The question was at which biaxial strain in the (001) plane the strain normal to the plane of InCuGeS4 (I-4) reached −2.611 %, within 0.400 %. It was answered with CHGNet 0.3.0 calculations in the chgnet package. Runs were available for -2.4, -1.2, +1.2 and +2.4 %, and only for these.

The search began at −2.4 %, which gave 3.434 %.

+1.2 % was run next and gave −1.934 %. It lay on the side indicated by physics, since a crystal that is stretched in a plane usually gets thinner across it and the value so far had been too high.

Moving in the same direction, the next run was at +2.4 %, which gave −3.782 %.

No setting met the tolerance. The target of −2.611 % lay between the results for the neighbouring settings +1.2 % and +2.4 %, but neither was close enough. The closest was +1.2 %, with −1.934 %, and a straight line between the two results reached the target at about +1.6 %.

Every run mentioned above appears in the table that follows, ordered as it was carried out.

| strain (%) | normal strain (%) |
|---|---|
| −2.4 | 3.434 |
| 1.2 | −1.934 |
| 2.4 | −3.782 |